The aim is to identify, among 13 crystals of three elements, one whose minimum direct gap equals 3.788 eV within 0.100 eV. Each candidate is calculated separately in SIESTA 5.4.2 using vdW-DF-cx. Each candidate is listed below with its previously known mean atomic mass.

```
candidate  structure  mean atomic mass (u)
Li5TaO5         C2/m                  26.9
Ge2PbTe3        Immm                 122.5
Ag3SI             R3                  96.5
Hf3Se2S4        P3m1                  91.3
HfSiO4        P2_1/c                  45.1
LuSBr           Pmmn                  95.6
Rb2TeBr6       Fm-3m                  86.4
Li4AgI5       I4/mmm                  77.0
Ca2SiO4       I4/mmm                  24.6
PbSb2O6        P-31m                  60.7
LiNbCl6          R-3                  39.1
Zn6Se5S         P3m1                  68.3
K3NbO8         I-42m                  28.2
```

In earlier results for crystals of three elements, those with a higher mean atomic mass have, for the most part, a smaller minimum direct gap. The selection of candidates takes this into account.

The first candidate is LuSBr, whose minimum direct gap comes out as 2.489 eV.

Too low. The search turns to PbSb2O6, whose mean atomic mass of 60.7 u is lower, and finds 2.157 eV.

The calculation for PbSb2O6 does not follow the rule of thumb, as the result moves away from the target. Other factors besides the mean atomic mass therefore play a part, and further candidates are examined. With the value too low, Ca2SiO4 is chosen next for its lower mean atomic mass of 24.6 u. The calculation returns 5.178 eV.

From the last two results, a linear estimate suggests a mean atomic mass of about 41.2 u. The nearest candidate still available is LiNbCl6, with a mean atomic mass of 39.1 u. It returns 2.052 eV.

A linear estimate from the two most recent results places the target near a mean atomic mass of 31.0 u. The closest remaining candidate is K3NbO8 (28.2 u), which yields 2.875 eV.

With the value too low, Li5TaO5 is chosen next for its lower mean atomic mass of 26.9 u. The calculation returns 3.827 eV.

With this result inside the tolerance, the crystal sought has been found after six runs.